The density of W2Mo2Se7S (P3m1) should reach 8.460 g/cm³ within 0.020 g/cm³. The biaxial strain in the (0001) plane is varied to find the point. Method: PBE+D3(BJ), program: VASP. Calculations can be done for -2.4, -1.6, -0.8 and 0 % and for no other settings.

Starting point: -0.8 %. Result: 8.238 g/cm³. The value so far is too low. It is known that stretching a crystal usually lowers its density. So the next setting is -2.4 %. It gives 8.456 g/cm³. This is within the tolerance. The search ends here.